One candidate at a time, the formation energy of 14 crystals of space group R3 is calculated with PBE+U in VASP 6.6.1 until one comes to -1.71 eV/atom, within 0.06 eV/atom. The table below lists the mean atomic mass already known for each candidate.

\begin{tabular}{lr}
\hline
candidate & mean atomic mass (u) \\
\hline
Gd14Pb3P12 & 110 \\
Co2RhSbO6 & 44 \\
ScFe2BiO6 & 46 \\
Sr11Eu3Sn3As12 & 92 \\
CrAl2CoO6 & 26 \\
ScV2SbO6 & 36 \\
V3SbO6 & 37 \\
Al3FeB6O15 & 18 \\
Zn2NiMoO6 & 38 \\
V2MnFeO6 & 31 \\
CrFe3O6 & 32 \\
Cr4Co3CuO12 & 32 \\
VGa3O6 & 36 \\
NbFeNi2O6 & 36 \\
\hline
\end{tabular}

The choice follows a trend seen in earlier results for crystals of space group R3: where the mean atomic mass is higher, the formation energy is mostly higher. Run 1 is ScV2SbO6. Its formation energy is -2.54 eV/atom. This is too low, so the next candidate has a higher mean atomic mass: Sr11Eu3Sn3As12, with 92 u. It gives -1.02 eV/atom. This is too high, so the next candidate has a lower mean atomic mass: Co2RhSbO6, with 44 u. It gives -1.46 eV/atom. Too high. The next choice is V3SbO6, whose mean atomic mass is lower at 37 u. It yields -2.19 eV/atom. To bring the value up, Zn2NiMoO6 is taken next, with a higher mean atomic mass of 38 u. It gives -1.72 eV/atom. The target value -1.71 eV/atom is met by this crystal, and the search stops.